## Searching crystals of space group P-4m2 for a given maximum zone-centre phonon frequency without LO shift

This search looks for a crystal with a maximum zone-centre phonon frequency without LO shift of 750.84 cm⁻¹, within 20.00 cm⁻¹, among 11 crystals of space group P-4m2. The maximum zone-centre phonon frequency without LO shift is calculated with PET-MAD-S 1.6 in UPET, one candidate at a time.

The table below gives the known mean atomic mass of each candidate.

| candidate | mean atomic mass (u) |
|---|---|
| ZrSiC2 | 35.83 |
| Ca3Zr3In2N2 | 65.16 |
| ZrTiO4 | 33.85 |
| Al4Bi3As | 101.22 |
| Co2NF | 37.72 |
| Y2CuAuSb4 | 115.67 |
| HfSiC2 | 57.65 |
| KTiCuN2 | 35.70 |
| Ca3Hf3Si2C2 | 73.59 |
| TiSiC2 | 24.99 |
| ZnPbSe2 | 107.63 |

The choice of candidates is guided by earlier results for crystals of space group P-4m2. In these, the maximum zone-centre phonon frequency without LO shift is mostly lower when the mean atomic mass is higher. The search begins with ZrSiC2, which gives a maximum zone-centre phonon frequency without LO shift of 726.06 cm⁻¹. The value is too low. KTiCuN2 is calculated next, because its mean atomic mass of 35.70 u is lower. The result is 532.12 cm⁻¹. The result for KTiCuN2 does not follow the rule of thumb. It lies further from the target. Other factors besides the mean atomic mass matter. Since the value is too low, the next crystal needs a lower mean atomic mass. TiSiC2 has a mean atomic mass of 24.99 u. Its calculated value is 748.51 cm⁻¹. Its result matches the target of 750.84 cm⁻¹ within the tolerance. This crystal is the one sought.